Task for TiNiSi2 (P4/mmm): tune the biaxial strain in the (001) plane until the in-plane stress hits −10.666 GPa, within 0.900 GPa. All runs use PBEsol in VASP. The only settings we can calculate are -3, -1.5, +1.5 and +3 %.

We begin with +1.5 %, which yields 3.926 GPa. The value so far is too high. Since more stretching needs more tensile stress, the next run moves to −3 %, which gives −10.404 GPa. The result falls within the tolerance, and the search ends.